This section searches 14 films that contain zinc for a band gap of 1.949 eV, with a tolerance of 0.090 eV. The band gap is calculated for each candidate in turn, with PBE in VASP 6.6.1.

Earlier calculations give the mean nearest-neighbour distance of each candidate, as listed below.

<table>
<tr><th>candidate</th><th>crystal structure</th><th>film</th><th>mean nearest-neighbour distance (Å)</th></tr>
<tr><td>ZnSiO3(100)</td><td>C2/m</td><td>17.8 Å</td><td>1.81</td></tr>
<tr><td>MgZn2HgO4(11-20)</td><td>P3m1</td><td>6.7 Å</td><td>1.96</td></tr>
<tr><td>Zn4BeSe5(100)</td><td>I-4m2</td><td>7.9 Å</td><td>2.36</td></tr>
<tr><td>Mg2ZnHgTe4(11-20)</td><td>R3m</td><td>11.4 Å</td><td>2.74</td></tr>
<tr><td>Mg4ZnPd(100)</td><td>C2/m</td><td>5.1 Å</td><td>2.79</td></tr>
<tr><td>Na2MgZnSb2(100)</td><td>–</td><td>9 Å, Mg at the surface</td><td>2.88</td></tr>
<tr><td>CaZn3Se4(010)</td><td>Amm2</td><td>5.1 Å</td><td>2.45</td></tr>
<tr><td>Zn2Ni3Ag(110)</td><td>–</td><td>12 Å, Ag at the surface</td><td>2.49</td></tr>
<tr><td>MgZnO2(11-20)</td><td>R3m</td><td>4.9 Å</td><td>1.91</td></tr>
<tr><td>ZnSiN2(100)</td><td>Pna2_1</td><td>5.3 Å</td><td>1.73</td></tr>
<tr><td>MgZnSeS(11-20)</td><td>P3m1</td><td>4.0 Å</td><td>2.34</td></tr>
<tr><td>Nb2Zn3Cd3(111)</td><td>–</td><td>9 Å, Cd at the surface</td><td>2.68</td></tr>
<tr><td>ZnNiSn2(10-10)</td><td>P-3m1</td><td>14.7 Å</td><td>2.58</td></tr>
<tr><td>MnZn3(0001)</td><td>P6_3/mmc</td><td>4.3 Å</td><td>2.61</td></tr>
</table>

Among films that contain zinc, a larger mean nearest-neighbour distance has mostly gone with a smaller band gap in earlier results, and the search uses this as a guide. For the first candidate, Mg4ZnPd(100), the result is 0.000 eV. The value falls short of the target. Next is MgZnO2(11-20), which has a smaller mean nearest-neighbour distance (1.91 Å), and it gives 2.011 eV. With this result the target is met, and the search among the crystals is complete.